At which biaxial strain in the (010) plane does the density of TaNb2W3C5 (Cm) come to 13.087 g/cm³, within 0.030 g/cm³? The search answers this with PBEsol calculations in GPAW. Calculations are available only at -2, -1, 0, +1 and +2 %.

Run 1 is at 0 % and gives 12.932 g/cm³. A result that is too low calls for a change of setting. The change is chosen because stretching a crystal usually lowers its density. -1 % is taken next. It yields 13.102 g/cm³. This value is close enough to the target. The search is complete. An exact value of 13.087 g/cm³ corresponds to about -0.91 %, by interpolation between the runs.